At what biaxial strain in the (0001) plane does the density of PtSe2 (CdI2 type) reach 9.634 g/cm³, within 0.007 g/cm³? We answer this with LDA calculations in SIESTA. Runs are limited to 0, +1, +2 and +3 %, and no intermediate settings are available.

We begin at 0 %, which gives 9.771 g/cm³. Physically, stretching a crystal usually lowers its density. As the value so far is too high, the next run was made with +2 %, which yields 9.682 g/cm³. A straight line through the last two runs reaches the target at about +3.1 %. The nearest available setting is +3 %, which gives 9.635 g/cm³. The target value is thus reached within the tolerance, and the search ends at this point.